Which of 16 sheets that contain selenium has a minimum direct gap of 1.414 eV, within 0.060 eV? The minimum direct gap is calculated with LDA in SIESTA 5.4.2, one candidate at a time. From earlier calculations, the candidates have the following mean nearest-neighbour distances:

```
candidate                      form  mean nearest-neighbour distance (Å)
TiSnSe4                single layer                                2.580
W2Se3S                     2 layers                                2.461
ScGe2SbSe5             single layer                                2.733
Bi2TeSe2       parallel, Se over Te                                2.940
W2MoSe3S3              single layer                                2.432
Ga2TeSe     turned 180°, Te over Ga                                2.490
WSe2                       2 layers                                2.535
Sn2SeS                     4 layers                                2.669
GaIn2Se3               single layer                                2.507
HfSeS                  single layer                                2.555
ScBiTeSe2              single layer                                2.812
MoSe2                  single layer                                2.527
Sb4Te5Se               single layer                                2.991
GaInSe2                single layer                                2.545
Zr3TeSeS4              single layer                                2.580
MoSeS        turned 180°, S over Mo                                2.435
```

Earlier results for sheets that contain selenium show that a larger mean nearest-neighbour distance mostly goes with a smaller minimum direct gap. This guides the choice.

The first candidate is WSe2, with a minimum direct gap of 1.698 eV.

This is too high, so the next candidate has a larger mean nearest-neighbour distance: Sn2SeS, at 2.669 Å. It gives 0.397 eV.

A straight line through the last two results puts the target at a mean nearest-neighbour distance of about 2.564 Å. Of the remaining candidates, HfSeS comes nearest, at 2.555 Å, and gives 1.444 eV.

With this result, the crystal sought is found after three runs.